We wanted to find the strain along [001] under uniaxial stress at which the transverse strain of WGe2 (I4/mmm) came to -0.31 %, within 0.03 %, and answered this with PBEsol calculations in VASP. The available settings were -1.5, -0.75, +0.75 and +1.5 %, and no calculations were made between or beyond them.

At +0.75 %, the first calculation gave -0.15 %. At this stage the value was too high. It is known that a crystal that is stretched in one direction usually shrinks across it. The search therefore continued with +1.5 %, and the result was -0.30 %. The result was close enough to -0.31 %, within the tolerance, and the search stopped here.